The aim is a mean nearest-neighbour distance of 2.5740 Å for GaInSe2 (single layer), within 0.0010 Å, by changing the biaxial strain in its plane. Each setting was calculated with r2SCAN, using VASP. Since the calculations can only be done at 0, +0.75, +1.5 and +2.25 %, the question really comes down to which of these settings gets closest.

At +1.5 %, the starting point, the result is 2.5769 Å. The current result is too high, and stretching a crystal usually moves its atoms apart. Putting those two together, the next setting to try was +0.75 %. It gave 2.5701 Å. Neither +0.75 % nor +1.5 % gives a value within the tolerance, although the target of 2.5740 Å lies between their results and they are adjacent settings. The closest is +1.5 %, with 2.5769 Å. A linear estimate places the target at about +1.18 %.